## Picking one of the crystals of space group P3m1 by its volume per atom

The task was to find a crystal with a volume per atom of 23.85 Å³, within 0.40 Å³, among 14 crystals of space group P3m1. Calculations used PBE+D3(BJ) in VASP, one crystal after another.

For each candidate, the mean atomic mass was known in advance. The table gives it.

| candidate | mean atomic mass (u) |
|---|---|
| Hf2Te3Se | 136.46 |
| Zn4Te2SeS | 78.47 |
| Nb2Mo2Se7S | 80.21 |
| Ga8TeSe7 | 77.39 |
| Ga3InTe2Se2 | 92.14 |
| Hg2PCl | 116.90 |
| AgHgIBr | 128.82 |
| NbReSeS3 | 75.71 |
| NbWSe2S2 | 83.13 |
| TaNbSb2C4 | 70.68 |
| Ga8Se7S | 71.42 |
| AlCuBi2Se5 | 100.37 |
| NbSn3SeS7 | 62.70 |
| MgSiN2 | 20.10 |

Earlier results for crystals of space group P3m1 showed a pattern. Those with a higher mean atomic mass mostly had a larger volume per atom. This guided the choice.

The first candidate was NbReSeS3. Its volume per atom came out as 18.48 Å³. That was too low. So a crystal with a higher mean atomic mass came next: Hg2PCl, with 116.90 u. It gave 28.49 Å³. Fitting a straight line to the last two results gave a mean atomic mass of about 97.81 u. The next run was on AlCuBi2Se5, with 100.37 u. The value was 23.85 Å³. That result lay within the tolerance. This was the crystal looked for, found after three runs.